The search covers 13 crystals that contain lithium. The goal is a Debye temperature of 214 K, within 20 K. One by one, candidates get a PET-OMat-S calculation in UPET 0.3.1. Earlier calculations supply one number per candidate: its mean nearest-neighbour distance. The table gives these numbers.

```
candidate   structure  mean nearest-neighbour distance (Å)
LiMg4B3N6       Im-3m                               1.6744
Li6SeC          P-6m2                               2.1845
LiNiP            Pnma                               2.3540
KLiMnS2         I-4m2                               2.6461
Li4VO4            I-4                               1.8564
NaLi2LaBi2      P-3m1                               3.0024
LiNbMoO6           R3                               1.8722
Li6Sb2SeS5         P1                               2.4878
RbKLiInCl6      F-43m                               2.7658
NaLiSi4N6          Cm                               1.8054
Li2Cr3SeO8       R-3m                               1.9713
CaLi4MgSi2        R3m                               2.6459
Li6Sb2Se5S         P1                               2.5543
```

Earlier results for crystals that contain lithium show a pattern. Those with a larger mean nearest-neighbour distance mostly have a lower Debye temperature. This guides the choice of the next candidate.

First up is CaLi4MgSi2, with a Debye temperature of 443 K. The result is above the target. We turn to a crystal with a larger mean nearest-neighbour distance: NaLi2LaBi2, at 3.0024 Å. Its result is 224 K. So the search has found its crystal. It took two runs.